## Finding the biaxial strain in the (0001) plane at which CoNi3Si4 (R3) reaches the wanted mean nearest-neighbour distance

The task is to find the biaxial strain in the (0001) plane giving CoNi3Si4 (R3) a mean nearest-neighbour distance of 2.3520 Å, to within 0.0010 Å. Runs are done with MACE-MPA-0 in MACE 0.3.16. At present, runs can be done only at -2, -1, 0, +1 and +2 %.

Starting at 0 % gives 2.3410 Å.

It is known that stretching a crystal usually moves its atoms apart. With the value too low, the next setting is +2 %, and it gives 2.3521 Å.

The result meets the target of 2.3520 Å within tolerance, and the search is complete.

An interpolation between the runs gives about +1.98 % for exactly 2.3520 Å.